The task is to find, among 8 crystals of four elements, a crystal whose minimum direct gap is 2.57 eV within 0.08 eV. We use HSE06 in VASP and calculate one candidate after the other. The following table shows the formation energy for all candidates, known from earlier calculations.

| candidate | structure | formation energy (eV/atom) |
|---|---|---|
| BaCaSnO4 | Cmc2_1 | -2.4169 |
| BaSrGe2O6 | Fm-3m | -2.2413 |
| Mg2Zn2SeS3 | R3m | -1.2166 |
| MgGe2SeS2 | I4/mmm | -0.5467 |
| CaGaAsO | P6_3mc | -1.7244 |
| Ga2Cu2TeS3 | C2 | -0.6087 |
| Mg2AlCuTe4 | I-42m | -0.7556 |
| InCdSbSe | R3m | -0.4595 |

Among crystals of four elements, earlier results show the minimum direct gap mostly falling as the formation energy rises: a higher formation energy usually means a smaller minimum direct gap. This guides the search.

For Mg2Zn2SeS3, our first candidate, the calculation gives 2.91 eV.

That is too high, so the next candidate should have a higher formation energy: Mg2AlCuTe4, with -0.7556 eV/atom. It gives 2.52 eV.

Mg2AlCuTe4 meets the target with 2.52 eV, after two runs.